Target: a minimum optical phonon frequency of 559 cm⁻¹ for NbN (WC type), within 2 cm⁻¹. I vary the biaxial strain in the (10-10) plane and calculate with PET-OMat-S, using UPET. Runs are possible at -3.6, -2.4, -1.2 and 0 % only.

At 0 % the result is 522 cm⁻¹. I started at one end of the available settings and the value was too low. Every remaining setting lies on one side. With −1.2 % the value is 530 cm⁻¹. Still short of the target. I move further, to −2.4 %: 546 cm⁻¹. The last two points, joined by a straight line, put the target near −3.4 %. Closest available: −3.6 %. It gives 559 cm⁻¹. That meets the target of 559 cm⁻¹, and I end the search.